**Crystals of three elements: screening by minimum direct gap**

Candidates are 13 crystals of three elements. Want minimum direct gap at 3.21 eV, within 0.10 eV. AM05 in VASP, one at a time. Crystal structures: relaxed with PBEsol first. The values here were calculated on those. Each candidate's mean atomic mass is already available. Here it is.

| candidate | structure | mean atomic mass (u) |
|---|---|---|
| ZnHgS2 | P3m1 | 83 |
| Sc3InN4 | I4/mmm | 38 |
| MgTiO3 | I4/mcm | 24 |
| In2HgTe4 | I-4 | 134 |
| Si5GeN8 | Cc | 23 |
| ZnCdSe2 | R3m | 84 |
| BaPb2S3 | P-3m1 | 108 |
| Si4GeSn | Cm | 51 |
| Si3Ge3N8 | R3 | 30 |
| ScGaN2 | P3m1 | 36 |
| SnSiO4 | Cmmm | 35 |
| Cd2SeS | R3m | 84 |
| NbBiO4 | P-4m2 | 61 |

We pick using a trend seen before in crystals of three elements. Those with a higher mean atomic mass mostly have a smaller minimum direct gap. The trend is not assumed beyond crystals of three elements.

Began with BaPb2S3, which gives 1.16 eV. This is below the target, so a crystal with a lower mean atomic mass is next: Si4GeSn, with 51 u. It gives 0.63 eV. Wrong direction with Si4GeSn, despite its mean atomic mass. Keep searching. Under target, so lower mean atomic mass next. Candidate Si5GeN8, mean atomic mass 23 u. Result: 4.22 eV. Linear estimate for mean atomic mass: 31 u. Si3Ge3N8 is closest among those left, with 30 u. Value 3.18 eV. So this crystal meets the target of 3.21 eV. Search finished after four runs.